Searching crystals that contain cadmium for a set minimum direct gap

The task was to find, among 13 crystals that contain cadmium, one whose minimum direct gap was 0.53 eV within 0.08 eV. Candidates were calculated one at a time with SCAN+rVV10 in VASP.

The known mean atomic mass of all candidates is given below.

\begin{tabular}{lrr}
\hline
candidate & structure & mean atomic mass (u) \\
\hline
CdTe & wurtzite & 120.0 \\
CdSe & zinc blende & 95.7 \\
HfCdO3 & R-3 & 67.8 \\
Ba4CdO5 & I4/m & 74.2 \\
CdSiAs2 & I-42d & 72.6 \\
Mg2ZnCdTe4 & P3m1 & 92.1 \\
CdSnPb2Se4 & R3m & 120.2 \\
HfCdN2 & P3m1 & 79.7 \\
Cd2TeSe & I-42d & 107.8 \\
CdSiP2 & I-42d & 50.6 \\
Cd2HgSeS2 & Imm2 & 94.8 \\
MgCd3Se2S2 & R3m & 72.9 \\
Cd5HgSe2S4 & P3m1 & 87.4 \\
\hline
\end{tabular}

We relied on a trend seen earlier for crystals that contain cadmium, where those with a higher mean atomic mass mostly had a smaller minimum direct gap.

We started with Mg2ZnCdTe4, which gave 1.45 eV.

Since the result was too high, we chose CdTe, with a higher mean atomic mass of 120.0 u. It gave 0.99 eV.

The result was above the target, so CdSnPb2Se4 came next, at a higher mean atomic mass of 120.2 u. It gave 0.47 eV.

This was the crystal the search had been looking for, found after three runs.